We search among 14 crystals of three elements for one with a volume per atom of 15.6 Å³ within 0.8 Å³, computing one candidate after the other with optB86b-vdW in VASP.

The candidates and their known mean atomic masses:

```
candidate                   mean atomic mass (u)
B3SbAs2 (P3m1)                             50.67
TaNbMo2 (P2/m)                            116.44
Pd2SiGe (P2_1/m)                           78.39
GaAlN2 (R-3m)                              31.18
SrCu2O2 (I4_1/amd)                         49.34
CsInCl3 (cubic perovskite)                 70.82
SrMg2O3 (Immm)                             30.70
B4AsP3 (Cm)                                26.39
MnPtSb (half-Heusler)                     123.93
Nb2GaC (R-3m)                              66.89
NiPdSn2 (P-3m1)                           100.63
Mg2ZnO3 (P-6m2)                            27.00
Bi4Te3Se3 (C2)                            145.56
SrAl2Si2 (P-3m1)                           39.55
```

To choose candidates, we use a trend from earlier results: among crystals of three elements, a higher mean atomic mass mostly comes with a larger volume per atom.

1. The search begins with Bi4Te3Se3 and obtains 31.5 Å³.
2. That is too high, so we take a crystal with a lower mean atomic mass: B3SbAs2, with 50.67 u. It gives 15.4 Å³.

That matches the target 15.6 Å³ within the tolerance, and the search stops at this crystal after two runs.